Here I try to find, out of 9 crystals that contain caesium, one whose volume per atom is 27.247 Å³ within 0.600 Å³. Each candidate is calculated separately with PBE+D3(BJ) in VASP.

Each candidate's mean atomic mass is known beforehand and appears below.

| candidate | mean atomic mass (u) |
|---|---|
| CsI3 (I4/mmm) | 128.4 |
| CsTlCl3 (cubic perovskite) | 88.7 |
| CsPbBr2Cl (P4/mmm) | 107.1 |
| CsTlF3 (cubic perovskite) | 78.9 |
| Cs2BrCl (P4/mmm) | 95.3 |
| Cs2Na2Br2O (I4/mmm) | 69.7 |
| CsH (CsCl type) | 67.0 |
| CsPbI3 (cubic perovskite) | 144.2 |
| CsBr (CsCl type) | 106.4 |

Earlier results for crystals that contain caesium show that those with a higher mean atomic mass mostly have a larger volume per atom. I used this to choose among the candidates.

1. Cs2BrCl comes first, and its volume per atom is 37.598 Å³.
2. To bring the value down, I pick CsH, with a lower mean atomic mass (67.0 u), and get 27.202 Å³.

With this result, the search is complete. This is the crystal I was after.